Finding the pressure that gives Al12NiAgRh2 (I4/mmm) the wanted lattice parameter a

The question for Al12NiAgRh2 (I4/mmm) is which pressure puts its lattice parameter a at 4.00 Å, allowing 0.01 Å either way. We find out with r2SCAN calculations in the unnamed code. Only the settings 0, 2, 4, 6 and 8 GPa were available for the calculations.

Starting with 8 GPa, we get 3.91 Å. The value so far is too low. Since pressure usually shortens the lattice parameters, the next setting should lie on the side that corrects this, so we try 6 GPa, which gives 3.93 Å. Going by a straight line through the last two runs, the target lies at about -1.0 GPa. So the next run is at 0 GPa, the nearest possible setting, which gives 3.99 Å. With this result inside the tolerance, we can stop the search.

For reference, every run from this section is collected in the following table, in the order it was carried out.

```json
[
  {"pressure (GPa)": 8, "a (Å)": 3.91},
  {"pressure (GPa)": 6, "a (Å)": 3.93},
  {"pressure (GPa)": 0, "a (Å)": 3.99}
]
```